This search asks which strain along [1-100] under uniaxial stress gives ZrTaCN (P3m1) a volume per atom of 12.038 Å³, within 0.020 Å³. The calculations are done with PBE in CP2K. Runs can be done at -2.4, -1.2, 0, +1.2 and +2.4 %, but not at any setting in between or beyond.

The first run, at −1.2 %, gives 11.868 Å³.

The current result is too low. Given that stretching a crystal usually gives it more volume, the setting +1.2 % is the sensible next step, and it yields 12.035 Å³.

That falls close enough to 12.038 Å³, and the search is done.